Search over pressure for a target band gap of GaAlN2 (R3m)

The target is a band gap of 2.801 eV for GaAlN2 (R3m), with a tolerance of 0.008 eV. The setting varied is pressure, and each point is calculated with PBEsol+SOC in GPAW. Before these calculations, the structures were relaxed with PBEsol. Only 0, 1.5, 3 and 4.5 GPa can be used as settings for the runs.

At 0 GPa, the first calculation yields 2.745 eV.

Too low a value from the first run, made at the outermost setting, leaves one side to search. Running 1.5 GPa next yields 2.800 eV.

That matches the target of 2.801 eV within the tolerance, and the search stops here.